We next determine the share of P replaced by As that gives AlP (zinc blende) a density of 3.481 g/cm³, within 0.080 g/cm³, through a series of GFN1-xTB calculations in tblite. Runs are available at 0, 25, 50, 75 and 100 % and at no other settings.

A first run at 0 % returns 2.239 g/cm³. Because the first run was already at a limit of the range and came out too low, the remaining choices all fall on one side. 25 % was next in line and produced 2.671 g/cm³. Following a straight line through the two most recent runs, we expect the target around 72 %. At 75 %, the nearest available setting, we obtain 3.503 g/cm³. The result falls within the tolerance, so this setting is the one we keep.